## Using the biaxial strain in the (0001) plane to bring the in-plane stress of ZnCr4SiC2 (P-6m2) to a wanted value

For ZnCr4SiC2 (P-6m2), we look for the biaxial strain in the (0001) plane at which the in-plane stress comes to 2.438 GPa, allowing a deviation of 0.500 GPa. Each run uses PET-OMAD-S in UPET 0.3.1. Calculations are available only at the following settings: -1.6, -0.8, +0.8 and +1.6 %.

At -1.6 %, the first result is -5.408 GPa. The value so far is too low. Because more stretching needs more tensile stress, the next setting should lie on the side this indicates, so we try +0.8 %. It gives 2.619 GPa. That value lies close enough to the target of 2.438 GPa, and the search stops after two runs.